We ask which of 9 crystals of space group P6/mmm has a mean nearest-neighbour distance of 2.8173 Å, within 0.0300 Å. We compute the mean nearest-neighbour distance for one candidate at a time with BLYP in VASP. For guidance, the known mean atomic mass of each candidate appears below.

```
candidate,mean atomic mass (u)
MnB2,25.5
LaYRh6Sn4,110.0
MgB2,15.3
WB2,68.5
TaB2,67.5
YB2,36.8
MoB2,39.2
LaYRu6Sn4,109.1
LaYCo6Sn4,88.0
```

The choice of candidates follows a trend in earlier results for crystals of space group P6/mmm. There, a higher mean atomic mass mostly comes with a larger mean nearest-neighbour distance.

The first candidate is MnB2. Its mean nearest-neighbour distance comes out as 1.9185 Å. The result undershoots. A higher mean atomic mass should help, so we take LaYRu6Sn4 (109.1 u). It returns 2.8195 Å. This crystal is therefore the one sought, and the search ends.